## Finding the thickness of a film with (10-10) faces at which ZnS (wurtzite) reaches a target minimum direct gap

For ZnS (wurtzite), the aim is to find the thickness of a film with (10-10) faces at which the minimum direct gap comes to 2.15 eV, within 0.01 eV, using PBE calculations in GPAW. Within this work, runs are possible at 6.7, 10, 13.3 and 16.7 Å and at no other settings.

A first run is made at 10 Å and gives 2.22 eV. This is too high, and a single run does not show which way to go, so a second run is made at 13.3 Å. It gives 2.17 eV.

Since the last step did not go far enough, 16.7 Å comes next, giving 2.14 eV. Since this result is close enough to the target of 2.15 eV, the search ends.